A search of crystals of space group Cmmm for a chosen Fermi velocity

A Fermi velocity of 4.15 ×10⁵ m/s, within 0.10 ×10⁵ m/s, is sought among 8 crystals of space group Cmmm. The Fermi velocity of each candidate is obtained separately from a PBE+rVV10L calculation in VASP 6.6.1. Before these calculations, each structure was relaxed with PBE.

The mean atomic mass of every candidate is already known and is listed below.

| candidate | mean atomic mass (u) |
|---|---|
| TiMo | 71.9 |
| TaMn | 117.9 |
| TaMo | 138.4 |
| TaRe | 183.6 |
| TiW | 115.9 |
| TaW | 182.4 |
| TaNb | 136.9 |
| WMo | 139.9 |

The choice is guided by earlier results for crystals of space group Cmmm, in which the mean atomic mass and the Fermi velocity mostly rise together.

1. The calculation for TaNb, the first candidate, yields a Fermi velocity of 5.21 ×10⁵ m/s.
2. As the result is too high, the search moves to a lower mean atomic mass and takes TiW (115.9 u), which comes out at 3.97 ×10⁵ m/s.
3. A linear estimate through the previous two points places the target at a mean atomic mass near 118.9 u. Of the untried candidates, TaMn with 117.9 u lies closest and comes out at 4.08 ×10⁵ m/s.

This result lies within the tolerance, and the crystal is the one sought.